### A screen of point defects in crystals that contain aluminium for a chosen maximum gap near the Fermi level

The question was which of 11 point defects in crystals that contain aluminium had a maximum gap near the Fermi level of 2.8 eV, within 0.1 eV. We calculated the maximum gap near the Fermi level one candidate at a time, with r2SCAN in VASP 6.6.1. Earlier calculations gave the distance to the site's neighbours of each candidate. The table lists them.

```
candidate	crystal structure	defect	mean distance to neighbours (Å)
AlCuTe2	I-42d	Ge-doped, cell of 32 atoms	2.760
AlP	zinc blende	S-doped, cell of 54 atoms	2.438
Al2BP3	P3m1	16.7% Se	2.473
Y2AlGaN4	P2/m	Pb-doped, cell of 32 atoms	2.391
AlGa2As3	P6_3mc	Zn-doped, cell of 36 atoms	2.447
Al3InB2N6	P1	5.56% O	1.649
Al3InSb2AsP	Pmm2	Si-doped, cell of 32 atoms	2.477
AlInS3	P6_3/mmc	25% Sn	2.702
Al5InSb6	Pm	Ge-doped, cell of 24 atoms	2.497
AlBO3	R-3c	Mn-doped, cell of 40 atoms	2.012
Al3AsP2	P3m1	Te-doped, cell of 54 atoms	2.666
```

We relied on a trend seen in point defects in crystals that contain aluminium. Where the distance to the site's neighbours was larger, the maximum gap near the Fermi level was mostly smaller. The next candidate was picked on that basis. The first candidate was Ge-doped Al5InSb6. Its maximum gap near the Fermi level came out as 1.3 eV. Below the target. A crystal with a smaller distance to the site's neighbours was needed. We took Al3InB2N6 with 5.56% O (1.649 Å), which gave 2.8 eV. That was within the tolerance, so this crystal was the one sought. No more crystals were tried.